**Screening crystals of space group R3m that contain sulfur for their density**

Among 8 crystals of space group R3m that contain sulfur, which one has a density of 4.39 g/cm³ to within 0.10 g/cm³? We calculate the density with PBE in CP2K, taking one candidate at a time.

The known values of the mean atomic mass for all candidates are collected in the table below.

```json
[
  {"candidate": "Zn5TeS4", "mean atomic mass (u)": 58},
  {"candidate": "VWCS", "mean atomic mass (u)": 70},
  {"candidate": "MgHg3SeS3", "mean atomic mass (u)": 100},
  {"candidate": "GeSnSeS", "mean atomic mass (u)": 76},
  {"candidate": "Zn7Se2S5", "mean atomic mass (u)": 55},
  {"candidate": "NaPSeS", "mean atomic mass (u)": 41},
  {"candidate": "Hg5Se2S3", "mean atomic mass (u)": 126},
  {"candidate": "Zn3Cd2Se2S3", "mean atomic mass (u)": 68}
]
```

For crystals of space group R3m that contain sulfur, earlier results indicate that the density is mostly higher where the mean atomic mass is higher. The choice of candidates follows this trend.

The first candidate is MgHg3SeS3. Its density is 6.12 g/cm³.

Too high. Following the rule of thumb, we move to a lower mean atomic mass and calculate GeSnSeS (76 u), which gives 5.10 g/cm³.

A linear estimate based on the last two points places the target at a mean atomic mass of roughly 59 u. We therefore calculate Zn5TeS4, whose mean atomic mass of 58 u is closest, and obtain 4.39 g/cm³.

This is close enough to the target of 4.39 g/cm³, so this is the crystal we set out to find.